Which thickness of a film with (11-20) faces gives ScAlGaN3 (P3m1) a surface energy of 1.634 J/m², to within 0.008 J/m²? We find out by calculating with PBEsol in the unnamed code. The settings we can actually compute are 4.8, 6.4, 8.1 and 9.7 Å, and that is the full list.

Our first try is at 8.1 Å, and it comes out at 1.663 J/m².

That is too high, and one run doesn't tell us which way to go, so we try 9.7 Å next, which gives 1.633 J/m². Close enough: the result sits within the tolerance, so the search ends here.